The aim is to find, among 11 crystals of two elements, a crystal whose density is 8.361 g/cm³ within 0.300 g/cm³. We calculate one candidate after another, using PBEsol+D4 in VASP 6.6.1.

For every candidate we already know the mean atomic mass, given in the following table.

```
candidate    structure  mean atomic mass (u)
MoTe2         P6_3/mmc                 117.0
HfRu3       Cu3Au type                 120.4
MnS        zinc blende                  43.5
ScNb           WC type                  68.9
MoSi2           I4/mmm                  50.7
BiTe              R-3m                 168.3
BaS          rock salt                  84.7
ScGa3       Cu3Au type                  63.5
SiC             P6_3mc                  20.0
BAs             P4/mmm                  42.9
TlBi2           P6/mmm                 207.4
```

For crystals of two elements, earlier results suggest that the density is mostly higher where the mean atomic mass is higher. We let this guide the search. MnS goes first, with a density of 4.958 g/cm³. Too low, so we move to a higher mean atomic mass and try MoTe2 (117.0 u). Its result is 8.303 g/cm³. With this result inside the tolerance, the search has found its crystal after two runs.